Which biaxial strain in the (110) plane brings the volume per atom of RuO2 (rutile) to 10.686 Å³, give or take 0.010 Å³? The answer comes from GFN1-xTB calculations in tblite. The data set covers -0.5, 0, +0.5 and +1 % and no intermediate settings.

A first calculation at 0 % yields 10.549 Å³.

So far the result is too low, and stretching a crystal usually gives it more volume. This points to +1 % as the next setting. It gives 10.679 Å³. This is within the tolerance, so the search ends here.